The aim is to identify one of 14 crystals that contain cadmium with an effective hole mass of 1.327 mₑ, accurate to 0.050 mₑ, and r2SCAN calculations in VASP 6.6.1 are carried out candidate by candidate.

The band gap of each candidate is known from earlier calculations and is listed in the following table.

```
candidate,band gap (eV)
MgCdSi4Sn2O12 (C2),3.724
Cd4Te2SeS (Cm),0.901
Cs4CdAsP (R3m),0.915
CdSe (wurtzite),1.088
Cd5Te4Se (Imm2),0.998
Mg3CdTe2S2 (Cmm2),1.824
MgCdTe2 (P-4m2),1.992
CdCu2SiTe4 (Ama2),0.529
MgCd4HgSe3S3 (Cm),1.170
Mg2ZnCdSe2S2 (C2/m),1.098
Mg4ZnCdO6 (P-3m1),2.812
Cd4Te2SeS (R3m),0.501
AlGaCdTe4 (I-4),1.859
Cd6Te3SeS2 (Cm),0.939
```

Among crystals that contain cadmium, earlier results indicate that a larger band gap mostly goes together with a larger effective hole mass, which served as a guide in selecting the next candidate. The first calculation, for CdCu2SiTe4, returns 0.198 mₑ. As the result falls short of the target, the search turns to a crystal with a larger band gap, namely Mg4ZnCdO6 (2.812 eV), and obtains 1.328 mₑ. As this result meets the target within the tolerance, this crystal is the one being looked for, and the search was complete after two runs.